Calculations with r2SCAN in GPAW are used to find the biaxial strain in the (0001) plane at which NbWSiC (R3m) has a density of states near the Fermi level of 0.687 states/eV per atom, to within 0.004 states/eV per atom. The choice is limited to 0, +1.2, +2.4 and +3.6 %, because runs were possible only at these settings.

The first run, at 0 %, gives 0.744 states/eV per atom.

With the first run at the limit of the range and its value too high, only the settings on the far side were left to try. +1.2 % came next and gave 0.719 states/eV per atom.

From a straight line through the last two runs, the target should be reached near +2.7 %. The run at +2.4 %, the nearest available setting, gives 0.684 states/eV per atom.

The difference from the target is within the tolerance, and the search was complete after three runs.